Selection from crystals that contain barium by formation energy

Target: a formation energy of −2.457 eV/atom within 0.070 eV/atom, among 10 crystals that contain barium. Each candidate was calculated individually with PBE using GPAW 26.7.0.

The table below lists the volume per atom of each candidate as known from earlier calculations.

| candidate | volume per atom (Å³) |
|---|---|
| BaSrZrHfO6 (I-4) | 14.557 |
| Ba4AlSn3 (Pmm2) | 39.918 |
| Ba2ZnOsO6 (Fm-3m) | 13.642 |
| Ba2ZnBi2 (Ibam) | 38.627 |
| BaSrCuTeO2 (P4mm) | 21.399 |
| BaSb2 (Cmmm) | 37.088 |
| Ba2TaSbO6 (P4/mmm) | 15.552 |
| Ba2Hf2Te3Se3 (P-6m2) | 32.235 |
| BaSr2Sn3O9 (P4/mmm) | 14.043 |
| Ba6NaSc (P-6m2) | 52.898 |

Among crystals that contain barium, a larger volume per atom has mostly gone with a higher formation energy in earlier results, and the selection was made accordingly.

The search starts with Ba4AlSn3, which gives −0.574 eV/atom.

Too high. Moving to a smaller volume per atom, the next candidate is BaSrZrHfO6 (14.557 Å³), which yields −3.295 eV/atom.

A straight line through the last two points reaches the target at a volume per atom of about 22.368 Å³. Among the candidates not yet calculated, BaSrCuTeO2 (21.399 Å³) is closest and yields −1.691 eV/atom.

A straight line through the last two results puts the target at a volume per atom of about 18.132 Å³. Of the remaining candidates, Ba2TaSbO6 (15.552 Å³) comes nearest and gives −2.418 eV/atom.

This crystal meets the criterion, and the search stops here.